Calculations with PBE, run in CP2K, were used to find the biaxial strain in the (0001) plane that brings the mean nearest-neighbour distance of GaInAsP (P3m1) to 2.5206 Å, allowing a deviation of 0.0010 Å. Calculations for this entry are available only at 0, +1, +2 and +3 %.

The search begins at 0 %, where the result is 2.5046 Å.

Given that stretching a crystal usually moves its atoms apart, a result that is too low calls for a move toward +2 %. The run there gives 2.5200 Å. With this the result falls inside the tolerance, so no further runs are needed.